Strain along [100] under uniaxial stress required for a target volume per atom of BaCaGa2Bi2 (P2/m)

At which strain along [100] under uniaxial stress does the volume per atom of BaCaGa2Bi2 (P2/m) reach 31.67 Å³, within 0.04 Å³? Calculations with PET-MAD-S 1.6 in UPET 0.3.1 answer this. The choice of setting is restricted to -1.2, 0, +1.2 and +2.4 %.

Starting at 0 % gives 31.42 Å³. So far the value is too low, and stretching a crystal usually gives it more volume. This points to +2.4 %, which gives 31.90 Å³. By a straight line through the last two results, the target lies at about +1.3 %. Run at the nearest setting, +1.2 %: 31.66 Å³. The target 31.67 Å³ is met within the tolerance, which ends the search after three runs.